Among 14 point defects in crystals that contain ruthenium, we search for one with a substitution energy of 1.34 eV, within 0.10 eV, calculating each candidate in turn with r2SCAN+rVV10 in the unnamed code. Each candidate's distance to the site's neighbours comes from earlier calculations and appears in the table below.

| candidate | crystal structure | defect | mean distance to neighbours (Å) |
|---|---|---|---|
| RuMo | WC type | Nb-doped, cell of 36 atoms | 2.762 |
| NiIr2RuSi8 | Cmmm | Zn-doped, cell of 24 atoms | 2.505 |
| VRu | CsCl type | Mo-doped, cell of 32 atoms | 2.742 |
| RuO2 | P4_2/mnm | Ag-doped, cell of 24 atoms | 2.156 |
| RuSi | CsCl type | Cu-doped, cell of 32 atoms | 2.499 |
| TiRu | CsCl type | Fe-doped, cell of 32 atoms | 2.619 |
| ZrRu | CsCl type | Mn-doped, cell of 32 atoms | 2.827 |
| Al4RhRu3 | Im-3m | Ni-doped, cell of 32 atoms | 2.563 |
| Sr2RuO4 | I4/mmm | N-doped, cell of 35 atoms | 1.805 |
| Co4RuSi10 | Immm | Pd-doped, cell of 30 atoms | 2.465 |
| Al8CoCuRu2 | P4/mmm | Fe-doped, cell of 48 atoms | 2.477 |
| Ru | hcp | Fe-doped, cell of 36 atoms | 2.663 |
| LuRu2Si2 | I4/mmm | In-doped, cell of 25 atoms | 2.575 |
| TaAlCoRu | P4mm | Ni-doped, cell of 32 atoms | 2.787 |

The search draws on a trend in earlier results for point defects in crystals that contain ruthenium. Those with a larger distance to the site's neighbours mostly show a lower substitution energy. The search starts with In-doped LuRu2Si2. Its substitution energy is 2.76 eV. To bring the value down, we try Mn-doped ZrRu, with a distance to the site's neighbours of 2.827 Å, which is larger. It returns 0.94 eV. A straight line through the last two results puts the target at a distance to the site's neighbours of about 2.772 Å. Of the remaining candidates, Nb-doped RuMo comes nearest with 2.762 Å, and it gives -0.07 eV. Nb-doped RuMo goes the wrong way, which shows that the distance to the site's neighbours alone does not decide the outcome. We carry on. To raise the value, we try Fe-doped TiRu, with a distance to the site's neighbours of 2.619 Å, which is smaller. It returns 1.31 eV. That matches the target of 1.34 eV, and the search ends after four runs.